# Tuning the uniaxial stress of In3Cu4Sn (Pmm2) by strain along [100] under uniaxial stress

At what strain along [100] under uniaxial stress is the uniaxial stress of In3Cu4Sn (Pmm2) equal to -1.20 GPa, within 0.10 GPa? We answer with PBEsol runs in SIESTA. The available settings are limited to -2, -1, +1 and +2 %.

Run 1, at +2 %, gives 1.09 GPa. With the value too high and given that more stretching needs more tensile stress, the search moves to -1 %. Result: -0.64 GPa. A linear estimate gives about -2.0 %. The nearest setting that can be run is -2 %. It gives -1.14 GPa. Close enough to -1.20 GPa, within the tolerance. Done.